This entry records a search for the biaxial strain in the (100) plane at which In4Cu3 (I4/mmm) has a density of 7.76 g/cm³, to within 0.02 g/cm³. All runs use r2SCAN in the unnamed code. Calculations could be carried out only at the following settings: -1.5, 0, +1.5 and +3 %.

The initial run at 0 % returned 8.03 g/cm³.

Given that stretching a crystal usually lowers its density, a value that is too high indicates on which side the next setting should lie. Accordingly, +3 % was chosen and gave 7.77 g/cm³.

The target is thus met within the tolerance, and the search concludes.